Calculations with PBEsol+D3(BJ) in GPAW are made, one candidate after another, to find which of 10 crystals that contain antimony reaches a minimum direct gap of 3.40 eV within 0.10 eV. Structural relaxation preceded these calculations and was carried out with r2SCAN+D3(BJ). As a guide, the table below gives the mean atomic mass, which is known for every candidate:

```
candidate     structure  mean atomic mass (u)
GaSb3Te2SeS3         Cm                    87
Sb2Se3             Pnma                    96
Ge3Sb2O9         P6_3/m                    43
Sb2S3              Pnma                    68
BiSbS3               Cm                    85
BiSbSe3              Cm                   114
Bi5SbTe5Se4        P3m1                   141
BiSbTe2Se            Cm                   133
Bi3SbTe5S            Cm                   142
SbAsO4           P2_1/m                    43
```

Among crystals that contain antimony, a higher mean atomic mass has generally gone together with a smaller minimum direct gap in earlier results, and the search makes use of this.

For Sb2S3, the first candidate, the calculation yields 1.31 eV.

This is too low, so a crystal with a lower mean atomic mass is taken next: Ge3Sb2O9, whose mean atomic mass is 43 u. It gives 3.34 eV.

The search thus ends with this crystal, whose value matches the target of 3.40 eV within the tolerance.